Using PBE in GPAW, I search for the share of P replaced by As that gives InP (wurtzite) a lattice parameter c of 6.882 Å, with a tolerance of 0.010 Å. Only the following settings can be used for a run: 0, 25, 50, 75 and 100 %.

I start at 50 %, which gives 7.021 Å. Since the result is too high and one point does not show the direction, I add a run at 25 %. It yields 6.955 Å.

Still short of the target, I go further in the same direction, to 0 %, which gives 6.889 Å. The value is within the tolerance, which completes the search in three runs.